The task is to identify, from 12 crystals of two elements, a crystal whose effective hole mass equals 1.51 mₑ within 0.08 mₑ. I proceed candidate by candidate, calculating the effective hole mass with r2SCAN+D3(BJ) in GPAW 26.7.0.

For each candidate I already have the minimum direct gap from previous calculations, which the following table lists.

\begin{tabular}{lr}
\hline
candidate & minimum direct gap (eV) \\
\hline
SiBr4 (P2\_1/c) & 4.7 \\
SrF2 (fluorite) & 7.8 \\
CdSe (wurtzite) & 1.1 \\
Bi2Te3 (R-3m) & 0.7 \\
PBr2 (P-1) & 2.3 \\
GaS (P-6m2) & 2.2 \\
ZrI4 (P2/c) & 2.2 \\
HgO (P3\_221) & 1.6 \\
HgTe (P3\_221) & 0.9 \\
GaSe (P6\_3mc) & 1.5 \\
CuI (zinc blende) & 1.7 \\
HfSe2 (CdI2 type) & 1.8 \\
\hline
\end{tabular}

To choose among the candidates, I rely on a trend seen in earlier results for crystals of two elements: where the minimum direct gap is larger, the effective hole mass is mostly larger as well. A first calculation, for SiBr4, gives 2.52 mₑ. As the value is too high, I went on to PBr2, whose minimum direct gap of 2.3 eV is smaller. The calculation gives 1.46 mₑ. With this, I have found the crystal sought. The search took two runs.